## The volume per atom of MgSiO3 (C2/c) as a function of strain along [001] under uniaxial stress

For MgSiO3 (C2/c), we seek the strain along [001] under uniaxial stress at which the volume per atom equals 11.290 Å³ within 0.010 Å³, using PBE calculations in GPAW. For reference, the available settings are -2, -1, 0, +1 and +2 %, and no others.

Starting at 0 %, the calculation gives 11.239 Å³.

It is known that stretching a crystal usually gives it more volume. With the current value too low, the next setting to try is +2 %, which yields 11.356 Å³.

A linear estimate based on the two most recent runs points to about +0.9 %. Running at the nearest setting, +1 %, gives 11.297 Å³.

This falls within the tolerance, so the search is complete.